Goal: the pressure at which the density of Mg2ZnC3N6 (C2/m) reaches 3.08 g/cm³, within 0.03 g/cm³. Calculations use MACE-MPA-0 in MACE. Calculations can be done for 0, 4, 8 and 16 GPa and for no other settings.

Starting point: 0 GPa. Result: 2.84 g/cm³.

The value so far is too low. It is known that pressure raises the density. So the next setting is 4 GPa. It gives 2.95 g/cm³.

The last two points on a straight line give about 8.7 GPa for the target. The run goes to 8 GPa, the nearest option, and gives 3.08 g/cm³.

The value is within the tolerance. The target was 3.08 g/cm³. Runs made: three runs.